Finding the strain along [0001] under uniaxial stress that gives NbN (NiAs type) a set density

The density of NbN (NiAs type) depends on the strain along [0001] under uniaxial stress. We look for the setting that gives 8.37 g/cm³, within 0.01 g/cm³. Each run uses PBEsol in VASP. The runs exist for 0, +1, +2 and +3 %, and for no other settings.

Run one uses 0 % and yields 8.52 g/cm³. Physics points the way here: stretching a crystal usually lowers its density. With the value too high, we pick +2 %. The result is 8.42 g/cm³. The linear estimate from the last two runs is about +3.0 %. The nearest setting we can use is +3 %. The result is 8.37 g/cm³. The result is within the tolerance, so no further run is needed.

The table lists every run above in the order it was made.

| strain (%) | density (g/cm³) |
|---|---|
| 0 | 8.52 |
| 2 | 8.42 |
| 3 | 8.37 |